Here we have 12 crystals of space group I-4, and we want the one whose effective electron mass is 1.48 mₑ, give or take 0.02 mₑ. The effective electron mass of each candidate gets calculated with PBEsol in VASP, one after the other. From earlier calculations we already know the band gap of each candidate:

```
candidate   band gap (eV)
NaAl2AgSe4           1.64
YGaCu2S4             1.41
ZnGa2Te4             0.93
MgZnCd2S4            1.76
ZnBeGaCuS4           1.97
RbK2TaO8             3.16
ZnBeGe2N4            2.40
GaInHgTe4            0.59
Li3AgH8N4            1.76
Ga2CuAuS4            0.40
NaGa2AgSe4           0.89
NaIn2AgSe4           0.57
```

So for crystals of space group I-4, earlier results say the band gap and the effective electron mass mostly rise together. A larger band gap tends to mean a larger effective electron mass, and we pick on that basis.

The first candidate is Ga2CuAuS4, and it gives 0.08 mₑ.

This undershoots. The search turns to RbK2TaO8, whose band gap is larger at 3.16 eV. The result is 1.47 mₑ.

So the search ends at RbK2TaO8, with 1.47 mₑ, after two runs.